Among 13 crystals that contain antimony, one with a density of 9.794 g/cm³ within 0.200 g/cm³ is sought. The calculations use vdW-DF-cx in SIESTA 5.4.2, one candidate at a time.

Below, each candidate is listed with its known mean atomic mass.

```
candidate,structure,mean atomic mass (u)
Ge2BiSbS5,R3m,70.70
ScNiSb,half-Heusler,75.14
SbTe3H,R-3,101.11
GaSb,wurtzite,95.74
Rh2Sb,antifluorite,109.19
AlGaInSb3,Imm2,96.13
GaAlSb2,R3m,85.06
In3SbP2,C222_1,88.03
Na3Sb,P6_3/mmc,47.68
Sb2Se3,R-3m,96.09
Ga2SbAs,P-4m2,84.03
Ta3Sb,Pm-3n,166.15
AgSbCl4,C2/m,61.91
```

Earlier results for crystals that contain antimony show that those with a higher mean atomic mass mostly have a higher density. This guides the choice among the candidates.

1. A first calculation on ScNiSb yields 6.705 g/cm³.
2. The value lies below the target. A candidate with a higher mean atomic mass is needed. SbTe3H, at 101.11 u, gives 6.429 g/cm³.
3. That is further from the target than before, so the mean atomic mass of SbTe3H did not predict it well. The search continues. Since the result is too low, Rh2Sb is chosen next for its higher mean atomic mass of 109.19 u, and it gives 9.901 g/cm³.

This crystal is the one that was looked for, and the search ends here.